A search is made among 9 crystals that contain gallium for a minimum direct gap of 2.3 eV, within 0.1 eV. One candidate at a time is calculated, with revPBE in SIESTA.

Known in advance for all candidates is the mean atomic mass, given in the following table.

```
candidate    structure  mean atomic mass (u)
AlGaIn4N6           Cm                    53
Ga4TeSe2S           Cm                    75
LuGa3O6             R3                    48
GaAlN2            R-3m                    31
Al3Ga2As3P2        R3m                    51
Y3GaN4           P-43m                    49
AlGa5As6            Cm                    69
Al2Ga2SnO8        C2/m                    34
ScGaO3             R32                    33
```

Previous results for crystals that contain gallium indicate that a higher mean atomic mass mostly comes with a smaller minimum direct gap. Candidates were chosen with this in mind. A first calculation, for ScGaO3, gives 3.5 eV. Above target, so the next candidate has a higher mean atomic mass: Y3GaN4 at 49 u, giving 0.5 eV. A straight line through the last two points meets the target at a mean atomic mass of about 39 u. Al2Ga2SnO8 is taken as nearest, at 34 u, and gives 2.3 eV. The target of 2.3 eV is met by this crystal. The search is complete after three runs.